Using the unnamed code with PBE, we determined which share of In replaced by Al brings the lattice parameter b of Y2Sc3In3N8 (Pmm2) to 4.703 Å, allowing a deviation of 0.010 Å. Runs are available at 0, 33.3, 66.7 and 100 % and at no other settings.

Starting at 66.7 %, we obtain 4.661 Å.

The result is under the target. A second calculation at 0 %, performed to find out which direction to follow, gives 4.732 Å.

A linear estimate based on the last two points places the target near 27 %. We therefore ran at 33.3 %, the closest setting available, and obtained 4.682 Å.

No available setting meets the tolerance. The target, 4.703 Å, lies between the results for the neighbouring settings 0 % and 33.3 %, of which 33.3 % comes closer, at 4.682 Å. Interpolating linearly between them places the target at approximately 19 %.